For CdSnO2 (P4mm), the pressure is sought that brings the effective hole mass to 0.638 mₑ, within 0.007 mₑ, using r2SCAN+rVV10 calculations in VASP. Only the settings 0, 1.5, 3 and 4.5 GPa can be computed.

At 1.5 GPa, the first run yields 0.681 mₑ. One run cannot show the direction for a value above the target. A run at 3 GPa is added and gives 0.640 mₑ. That result meets the target of 0.638 mₑ within the tolerance. The search stops after two runs.